Finding the share of In replaced by Bi at which InAgO2 (R-3m) reaches a target mean nearest-neighbour distance

Calculations with PBE in Quantum ESPRESSO were used to determine the share of In replaced by Bi at which InAgO2 (R-3m) attains a mean nearest-neighbour distance of 2.128 Å, within 0.002 Å. Within this study, runs can be made at 0, 33.3, 66.7 and 100 % and at no other setting.

At 33.3 %, the initial calculation yields 2.143 Å.
The value exceeds the target, and with a single run the direction is unknown. At 100 %, a second calculation gives 2.162 Å.
On the other side, at 0 %, the next calculation gives 2.129 Å, the previous step having gone the wrong way.
The result agrees with the target of 2.128 Å within the tolerance, so the search stopped here.